# Search for a specified work function in films with (101) faces

This section identifies which of 8 films with (101) faces reaches a work function of 5.02 eV to within 0.05 eV. Each candidate is calculated in turn with PBE in Quantum ESPRESSO.

Earlier calculations provide the mean nearest-neighbour distance of each candidate, listed as follows.

| candidate | crystal structure | film | mean nearest-neighbour distance (Å) |
|---|---|---|---|
| Tl2Au(101) | I4/mcm | 11.4 Å | 2.9700 |
| SiGePb4(101) | P4/mmm | 8.3 Å | 2.9982 |
| Co2NiSi6(101) | I4/mmm | 7.4 Å | 2.3047 |
| PtSi4(101) | P4/nbm | 3.6 Å | 2.3495 |
| WMo2N3(101) | – | 8 Å, W at the surface | 1.9650 |
| AgAu(101) | P4/mmm | 12.0 Å | 2.9071 |
| WSi2(101) | I4/mmm | 12.0 Å | 2.5763 |
| BaMn2As2(101) | I4/mmm | 7.5 Å | 2.5612 |

Earlier results for films with (101) faces link a larger mean nearest-neighbour distance to a smaller work function in most cases, and the candidates are chosen accordingly.

Co2NiSi6(101) is calculated first and gives a work function of 4.91 eV.

The value is too low. We therefore turn to WMo2N3(101), whose mean nearest-neighbour distance is smaller at 1.9650 Å, and obtain 4.98 eV.

This crystal meets the target, and no further candidates are examined.